Matching a target mean nearest-neighbour distance within crystals that contain silicon

Among 16 crystals that contain silicon, one with a mean nearest-neighbour distance of 2.2962 Å is sought. The tolerance is 0.0300 Å. Calculations use PBEsol in GPAW 26.7.0 and cover one candidate per run.

For each candidate, the mean atomic mass is already known. It is given below.

```
candidate,mean atomic mass (u)
CoNi3SiGe3 (Pm),60.1
PdPtSiSn (Pmc2_1),112.1
CuSiAsS (R3m),49.7
Si3Ge2Sn (Cm),58.0
TaSi2BiO8 (I-4m2),47.8
Si7PbC8 (F-43m),31.2
SiGe2 (P-3m1),57.8
HfSi2N4 (P2_1/m),41.5
CdAu2SiS4 (I-42m),82.8
TiTaSi2 (R-3m),71.2
NbSi2BiO8 (I-4m2),40.5
Ti2SiC (R-3m),34.0
ZrSiO4 (Cmc2_1),30.6
Si3C (R3m),24.1
HfTiSiGe (P2_1/m),81.8
BaHg2Si2Se7 (Pc),95.6
```

The choice of candidates relies on earlier results for crystals that contain silicon. There, the mean nearest-neighbour distance mostly rises with the mean atomic mass. Those with a higher mean atomic mass mostly have a larger mean nearest-neighbour distance.

The first candidate is BaHg2Si2Se7. Its mean nearest-neighbour distance comes out as 2.4230 Å.

The value lies above the target. So the next candidate should have a lower mean atomic mass. CdAu2SiS4 is chosen, at 82.8 u. Its result is 2.2865 Å.

This is the crystal looked for. The search concludes.